Which pressure gives SiC (P6_3mc) the wanted lattice parameter a

At which pressure does the lattice parameter a of SiC (P6_3mc) reach 3.069 Å, within 0.001 Å? We answer this with PBEsol calculations in Quantum ESPRESSO. Our setup supports runs at 0, 2, 4 and 6 GPa only.

The first run, at 0 GPa, gives 3.078 Å. Because pressure usually shortens the lattice parameters, a result that is too high points to 2 GPa as the next setting. That run gives 3.069 Å. The result matches the target of 3.069 Å within the tolerance, and the search stops after two runs.